# Finding the biaxial strain in the (11-20) plane for a target band gap in Si3N4 (P6_3/m)

The goal is the biaxial strain in the (11-20) plane at which Si3N4 (P6_3/m) has a band gap of 3.868 eV, to within 0.020 eV. Runs use PBEsol in the unnamed code. Settings available for runs: -0.8, 0, +0.8 and +1.6 %. Intermediate values are not covered.

Starting at 0 %, the result is 4.188 eV. Too high, but one run alone gives no direction. A second run at −0.8 % gives 4.340 eV.

A linear estimate from the last two points puts the target near +1.68 %. We run at +1.6 %, the closest setting, and get 3.878 eV. That is close enough to the target of 3.868 eV, and no further runs are needed.